Which biaxial strain in the (10-10) plane gives Al10WMo (P312) a mean nearest-neighbour distance of 2.77 Å, within 0.01 Å? We find out by calculation with PBE in VASP. Only the settings -2, -1, 0, +1 and +2 % are open to us.

The starting point is -2 %. There the value is 2.71 Å. At this point the value is too low. A known fact helps here: stretching a crystal usually moves its atoms apart. It points the search toward -1 %. The value for -1 % is 2.73 Å. A linear estimate from the last two runs points to about +1.0 %. The closest setting we can use is +1 %. The result there is 2.77 Å. That result is close enough to the target of 2.77 Å. The search stops here.